Searching crystals of space group Cmc2_1 for a desired formation energy

Our target is a formation energy of −1.81 eV/atom, within 0.03 eV/atom, among 8 crystals of space group Cmc2_1. Candidates are calculated one at a time with PBEsol in SIESTA.

For reference, the table below lists the volume per atom of each candidate, taken from earlier calculations.

```
candidate  volume per atom (Å³)
Mg2HgSe2S                 26.18
Mg2ZnSe2S                 24.15
Li2S3                     18.27
Na2GeO3                   14.03
Mg2CdSe2S                 26.00
MgZn3O4                   11.93
Al4CO4                    12.63
MgCd3O4                   15.08
```

Earlier results for crystals of space group Cmc2_1 show that those with a larger volume per atom mostly have a higher formation energy, and we use this to guide the choice among them. Calculating Mg2ZnSe2S first, we find a formation energy of −1.09 eV/atom. Being above the target, this calls for a candidate with a smaller volume per atom. MgCd3O4, at 15.08 Å³, gives −1.46 eV/atom. The result exceeds the target, which points to a smaller volume per atom. We therefore take MgZn3O4 (11.93 Å³) and obtain −1.82 eV/atom. The result falls within the tolerance, so this is the crystal the search was after.